## Which share of In replaced by Al gives the wanted volume per atom for GaIn3TeSe3 (Cm)

Target: a volume per atom of 27.123 Å³ for GaIn3TeSe3 (Cm), within 0.200 Å³. The setting to vary is the share of In replaced by Al. All runs use PBE+D3(BJ) in the unnamed plane-wave code. Settings are fixed in advance. They are 0, 33.3, 66.7 and 100 %, and runs are possible at these only.

The search starts at 100 %. The result is 25.966 Å³. Run one sat at the edge of the available settings. It came out too low. The remaining candidates all lie on one side. Next is 33.3 %. Its value is 28.199 Å³. A linear estimate from the last two runs points to about 65 %. The closest setting that can be used is 66.7 %. The result there is 27.101 Å³. That is close enough to 27.123 Å³. No further runs are needed.